## Finding a wanted formation energy among crystals that contain tin

We search 13 crystals that contain tin for one with a formation energy of -1.284 eV/atom to within 0.080 eV/atom, running rev-vdW-DF2 calculations in VASP one candidate at a time. Here are the candidates together with their known mean atomic mass.

```
candidate           mean atomic mass (u)
Ti2Sn2SeS7 (P3m1)                   53.0
GeSnSb2Te5 (R3m)                   119.2
Sn8Te2Se5S (Pm)                    102.0
ZnSnN2 (P2_1/c)                     53.0
Sn2SeS3 (R-3m)                      68.8
ZnGe2Sn3O6 (P4mm)                   55.2
GeSnTe4 (P-3m1)                    117.0
MoSn2Te6 (C2/m)                    122.1
ZrSn3Se8 (P-3m1)                    89.9
ZrSn3Te3Se5 (P3m1)                 102.1
Sn2OF2 (C2/m)                       58.3
BaSnCl4 (R-3m)                      66.3
Zn2Ge3Sn3O8 (P4mm)                  52.0
```

We let earlier results for crystals that contain tin guide the choice. In those, the ones with a higher mean atomic mass mostly have a higher formation energy.

The search begins with GeSnTe4, which gives -0.055 eV/atom.

With the result above the target, the next choice is Sn2SeS3, which has a lower mean atomic mass of 68.8 u. Its result is -0.484 eV/atom.

Since the result is above the target, we pick a crystal with a lower mean atomic mass, namely Zn2Ge3Sn3O8 (52.0 u). It gives -1.255 eV/atom.

That lies close enough to -1.284 eV/atom, so this is the crystal the search was meant to find.